### Searching over pressure for a target product of resistivity and mean free path in VB2 (P6/mmm)

The aim here is to find the pressure that gives VB2 (P6/mmm) a product of resistivity and mean free path of 6.83 ×10⁻¹⁶ Ω m², within 0.01 ×10⁻¹⁶ Ω m². I ran the calculations with LDA in VASP. Runs can be done at 0, 5, 10 and 15 GPa and at no other setting.

I began with a run at 0 GPa and got 6.99 ×10⁻¹⁶ Ω m². Starting from the extreme setting gave a result above the target, so there was only one direction left to go. I moved to 10 GPa, and the result was 6.88 ×10⁻¹⁶ Ω m². A straight line through the last two runs reaches the target at about 14.5 GPa. The nearest setting available is 15 GPa, and it gave 6.83 ×10⁻¹⁶ Ω m². Since this lies within the tolerance, no further runs were needed. The search took three runs in total.